**Volume per atom of Ba2VBiN4 (P4mm) as a function of pressure**

This entry determines the pressure at which the volume per atom of Ba2VBiN4 (P4mm) reaches 16.71 Å³, within 0.10 Å³, using r2SCAN calculations in VASP 6.6.1. Of all possible settings, only 0, 4, 8 and 16 GPa are covered by calculations.

The search begins at 0 GPa, with a result of 18.04 Å³. The value so far is too high. Since pressure lowers the volume per atom, the next setting is 4 GPa, on the side this points to. It gives 17.30 Å³. Drawing a straight line through the two latest results puts the target near 7.2 GPa. At 8 GPa, the nearest setting, the result is 16.69 Å³. After three runs, the setting 8 GPa meets the target of 16.71 Å³ with a result of 16.69 Å³.